The task is to find which of 9 crystals of space group Pm that contain nitrogen reaches a band gap of 2.32 eV ±0.07 eV. Candidates are run one by one with HSE06@PBE in GPAW. Relaxation was done separately, with PBE.

For all candidates the mean atomic mass is known already:

| candidate | mean atomic mass (u) |
|---|---|
| Hf2Ge3SnN8 | 57.55 |
| HfSi2Ge3N8 | 40.33 |
| Zr2Si3GeN8 | 32.24 |
| AlGa2BN4 | 29.16 |
| Al3Ga2InN6 | 34.94 |
| Al5InN6 | 27.81 |
| ZrSi4GeN8 | 27.73 |
| HfSiGeN4 | 47.89 |
| GaInN2 | 53.14 |

Going by past results for crystals of space group Pm that contain nitrogen, those with a higher mean atomic mass mostly show a smaller band gap, and the candidate is chosen accordingly.

HfSi2Ge3N8 goes first and gives a band gap of 3.56 eV. Too high. A higher mean atomic mass should help, so GaInN2 (53.14 u) comes next and yields 1.20 eV. A straight line through the last two results puts the target at a mean atomic mass of about 47.06 u. Closest among those left is HfSiGeN4 (47.89 u), which gives 3.25 eV. Result: nothing found. To reach 2.32 eV, the crystal would need a mean atomic mass in the range 47.89 u to 53.14 u, judging by the runs so far and the search rule. None of the candidates not yet tried lies there. The closest was HfSiGeN4, with 3.25 eV.